**Finding a crystal with a specified density among crystals that contain palladium**

Among 11 crystals that contain palladium, one with a density of 5.86 g/cm³ (within 0.20 g/cm³) is sought. Candidates are calculated one after the other with PBE in VASP 6.6.1. For each candidate, the mean atomic mass is already available:

```
candidate,structure,mean atomic mass (u)
InCd2Ag4Pd,R-3m,110
NiAgPdSn,P3m1,98
MnFe3Ni2Pd2,P4mm,69
ZnBe4Pd,F-43m,35
Fe4NiPd2Pt,C2/m,86
Na2PdO6,R-3,28
Pd3PtSiGe3,Imm2,95
LiY3Cd2Pd2,R-3m,89
MnFeNiPdPt4,Amm2,132
Al3Pd2,P-3m1,59
CoPdSi2,P2_1,55
```

Previous results on crystals that contain palladium were used as a guide. For these, a higher mean atomic mass has mostly been accompanied by a higher density.

Starting with NiAgPdSn, a value of 9.33 g/cm³ is found.

The value is too high. A candidate with a lower mean atomic mass, Al3Pd2 at 59 u, was calculated next and yields 6.00 g/cm³.

The result lies within tolerance, so this is the crystal being searched for.